Finding a crystal with a chosen substitution energy among antimony-doped crystals

Among 10 antimony-doped crystals, one with a substitution energy of 1.00 eV is wanted. Results within 0.10 eV count as a match. The substitution energy comes from PBEsol calculations in the unnamed plane-wave code, done for one candidate after another. Earlier calculations provide the change in volume per atom of all candidates. These values are listed below.

| candidate | crystal structure | defect | change in volume (%) |
|---|---|---|---|
| Si2Ge3Sn | Cm | Sb-doped, cell of 36 atoms | 1.16 |
| HfMoAs4 | Cm | Sb-doped, cell of 36 atoms | 0.97 |
| TiTa2Si2 | P4/mbm | Sb-doped, cell of 30 atoms | 2.23 |
| PdSi | Pnma | Sb-doped, cell of 32 atoms | 2.35 |
| PtTeSe | Cm | Sb-doped, cell of 27 atoms | 0.02 |
| Zn4CdTe4Se | Imm2 | Sb-doped, cell of 50 atoms | 0.86 |
| Si2GeSnC2 | Imm2 | Sb-doped, cell of 30 atoms | 3.62 |
| Hf3TiO8 | P-43m | Sb-doped, cell of 48 atoms | 1.30 |
| Al4SeC2S | I-4 | Sb-doped, cell of 64 atoms | 0.90 |
| AuSn2 | Pbca | Sb-doped, cell of 24 atoms | 0.16 |

We use a trend to guide the search. For antimony-doped crystals, earlier results link a larger change in volume per atom to a higher substitution energy in most cases.

1. For the first run, I chose Sb-doped Hf3TiO8. Its calculated substitution energy is 6.67 eV.
2. Since the value is too high, the search moves to a smaller change in volume per atom. The next candidate is Sb-doped AuSn2, with 0.16 %. It gives 0.17 eV.
3. Since the value is too low, the search moves to a larger change in volume per atom. The next candidate is Sb-doped Zn4CdTe4Se, with 0.86 %. It gives 2.43 eV.

After three runs, no matching crystal was found. The search rule and the earlier results set the expected change in volume per atom between 0.16 % and 0.86 %. However, no untried candidate has a change in volume per atom in this interval. The nearest result belongs to Sb-doped AuSn2, with a value of 0.17 eV.